## Screening of crystals of space group P4/mmm that contain carbon for a set shear modulus

MACE-MPA-0 calculations in MACE 0.3.16 are run one candidate at a time to find which of 10 crystals of space group P4/mmm that contain carbon has a shear modulus of 90.83 GPa, within 4.00 GPa.

For the candidates, earlier calculations provide the formation energy listed here.

```
candidate  formation energy (eV/atom)
TaWC2                          -0.199
Al2Os6C                         0.256
Zr2CO                          -1.772
ZrHfCN                         -1.443
NbCrCN                         -0.449
NbV3C4                         -0.414
Ti6ZnAlC2                      -0.557
TaNbCN                         -0.755
TiZnCo6C2                      -0.143
TiTaCN                         -1.094
```

Among crystals of space group P4/mmm that contain carbon, a higher formation energy has mostly gone with a lower shear modulus in earlier results. The search uses this as a guide.

The first candidate is TaNbCN, with a shear modulus of 112.13 GPa. NbV3C4 follows, as its formation energy of -0.414 eV/atom is higher and the last result was too high. The result is 186.18 GPa. Against the rule of thumb, NbV3C4 lies further from the target, which shows that formation energy alone does not decide. The search continues. Since the result is too high, Al2Os6C is chosen for its higher formation energy (0.256 eV/atom). It gives 69.60 GPa. TiZnCo6C2 follows, as its formation energy of -0.143 eV/atom is lower and the last result was too low. The result is 91.14 GPa. With the target of 90.83 GPa met within the tolerance, this crystal is the one that was looked for.